At which biaxial strain in the (001) plane does the in-plane stress of Fe2Ni3Pt3 (P4mm) reach -4.603 GPa, within 0.400 GPa? PET-OMat-S calculations in UPET are used to find out. Runs are available only at -2, -1, +1 and +2 %.

Run 1 at -1 %: -2.526 GPa. The last result is too high. Given that more stretching needs more tensile stress, the search continues with -2 %. The result there is -4.456 GPa. With -4.456 GPa at -2 %, the target of -4.603 GPa is reached after two runs.